At which biaxial strain in the (0001) plane does the strain normal to the plane of GaInO3 (P6_3/mmc) come to -1.8 %, within 0.2 %? This was determined from PET-OMAD-S calculations in UPET. The available settings are limited to -2, -1, +1 and +2 %.

At -1 %, a value of 0.9 % is obtained. The value so far is too high. Since a crystal that is stretched in a plane usually gets thinner across it, the next run uses +1 %, which gives -0.9 %. The linear estimate based on the last two points is about +2.0 %. Since +2 % is the nearest setting that can be used, it was run next and yields -1.9 %. That lies within the tolerance, and no further runs were needed.